Which of 10 crystals of space group Fd-3m that contain oxygen has an effective hole mass of 1.664 mₑ, within 0.030 mₑ? We calculate the effective hole mass with PBE in VASP, one candidate at a time. The table below gives the minimum direct gap for each candidate, taken from earlier calculations.

```
candidate  minimum direct gap (eV)
La2Ti2O7                       2.8
Lu2Ge2O7                       3.4
In2Si2O7                       2.3
Ca2Ta2O7                       2.3
Ba2Ta2O7                       1.1
Sn2Bi2O7                       2.9
Ga2Ge2O7                       0.8
Sr2Ta2O7                       1.6
Ta2Cd2O7                       2.4
Ta2Zn2O7                       1.9
```

Among crystals of space group Fd-3m that contain oxygen, a larger minimum direct gap usually goes with a larger effective hole mass, according to earlier results. This helps us decide which candidate to try next. Our first calculation is for Ba2Ta2O7, with a result of 1.125 mₑ. The value lies below the target, so we turn to Sr2Ta2O7, whose minimum direct gap of 1.6 eV is larger. It comes out at 1.373 mₑ. We are too low, which points to a crystal with a larger minimum direct gap. With 1.9 eV, Ta2Zn2O7 fits, and it gives 1.271 mₑ. With Ta2Zn2O7 we ended up further from the target, contrary to the rule of thumb. Clearly minimum direct gap does not decide everything, and we continue. We are too low, which points to a crystal with a larger minimum direct gap. With 2.3 eV, Ca2Ta2O7 fits, and it gives 1.662 mₑ. This is the crystal that meets the target, found after four runs.